The question considered is which biaxial strain in the (10-10) plane brings the density of In4CdAs4S (R3m) to 5.302 g/cm³, with a tolerance of 0.005 g/cm³. It is answered by r2SCAN calculations in VASP 6.6.1. The search is restricted to the computed settings, namely 0, +0.5, +1 and +1.5 %.

At 0 %, the initial calculation yields 5.363 g/cm³.

As stretching a crystal usually lowers its density, and the value obtained so far was too high, the search continued with +1 %. The result was 5.299 g/cm³.

This is within the tolerance, and the search ends here.